# A target electron affinity among films with (11-20) faces

The aim is to find, among 8 films with (11-20) faces, one with an electron affinity of 3.6 eV (tolerance 0.1 eV). Each candidate is calculated in turn with WC in PySCF 2.15.1. These calculations use structures relaxed with PBEsol. Below are the band gaps of the candidates, as found in earlier calculations.

```
candidate          crystal structure   film  band gap (eV)
Al2SbP(11-20)                    R3m  4.1 Å          1.827
AlP(11-20)                  wurtzite  3.9 Å          2.182
Al2AsP(11-20)                    R3m  5.9 Å          0.222
CdPbTe2(11-20)                  R-3m  4.4 Å          0.990
GeSnTeSe(11-20)                  R3m  8.4 Å          0.591
Ge5Te2Se2S(11-20)                R3m  8.0 Å          0.578
AlInAsP(11-20)                  P3m1  4.1 Å          1.990
Pb2TeS(11-20)                   R-3m  8.7 Å          1.007
```

Earlier results for films with (11-20) faces show that those with a larger band gap mostly have a smaller electron affinity, which guides the choice.

The first candidate is GeSnTeSe(11-20), with an electron affinity of 4.1 eV. Above the target, hence CdPbTe2(11-20) next, whose band gap of 0.990 eV is larger. Result: 3.9 eV. Too high. Next is Pb2TeS(11-20), with the larger band gap of 1.007 eV, giving 3.6 eV. The result is within tolerance, so this is the crystal sought, and the search ends after three runs.